It is asked at which strain along [0001] under uniaxial stress the minimum direct gap of SiC (P6_3mc) reaches 3.196 eV, within 0.006 eV. The question is answered by calculations with PBEsol in PySCF 2.15.1. All calculations were performed on structures that had been relaxed with PBE beforehand. The settings open to calculation are restricted to 0, +1, +2 and +3 %.

The starting point is 0 %, for which 3.281 eV is found. A value that is too high was obtained in the first run, which used the end point of the range of settings. The remaining settings all lie on one side of it, and +1 % is taken next. It gives 3.239 eV. A straight line drawn through the last two points meets the target at about +2.0 %. The next run is carried out at the nearest available setting, +2 %, with the result 3.196 eV. The tolerance is thereby met, and no further runs are needed.

The following table records all of the runs described above, in chronological order.

| strain (%) | minimum direct gap (eV) |
|---|---|
| 0 | 3.281 |
| 1 | 3.239 |
| 2 | 3.196 |